The target here is a lattice parameter c of 5.91 Å for Sr2VSnS6 (P-3m1), accepted within 0.02 Å. Runs at different values of the pressure are calculated with PBEsol in GPAW until one meets it. The set of settings for which runs can be carried out is fixed to 0, 1.5, 3, 4.5 and 6 GPa.

The starting point is 4.5 GPa, and the result there is 5.66 Å. The current result is too low. Since pressure usually shortens the lattice parameters, the next setting is chosen on the side that corrects this, which is 1.5 GPa. It gives 5.80 Å.

A linear estimate from the last two results places the target near −0.9 GPa. The next run is therefore at 0 GPa, the closest setting available, and it gives 5.92 Å. This result is within the tolerance, so the search ends here.